**The minimum direct gap across crystals of space group R3c and a match to the target**

The question was which of these 13 crystals of space group R3c reaches a minimum direct gap of 1.2 eV, give or take 0.1 eV. I worked through them one by one with LDA in GPAW 26.7.0. The crystal structures I started from were relaxed with r2SCAN.

I already had the mean atomic mass for all of them:

| candidate | mean atomic mass (u) |
|---|---|
| NaNbO3 | 32.78 |
| Ag3BiS3 | 89.82 |
| LiNbO3 | 29.57 |
| CsSnF3 | 61.72 |
| CsPbF3 | 79.42 |
| Ag3AsS3 | 70.67 |
| Ag3AsO3 | 63.79 |
| BiFeO3 | 62.56 |
| CsGeF3 | 52.51 |
| Ag3AsSe3 | 90.78 |
| ZnGeO3 | 37.20 |
| AlGaO3 | 28.94 |
| YGaO3 | 41.33 |

Among crystals of space group R3c, a higher mean atomic mass has mostly gone with a smaller minimum direct gap in earlier results. I let that steer which candidate to try.

First up was CsGeF3, at 4.1 eV. Too high. Next I took Ag3AsSe3, whose mean atomic mass is higher (90.78 u), and got 1.1 eV. So the answer is Ag3AsSe3, with 1.1 eV. I needed two runs to get there.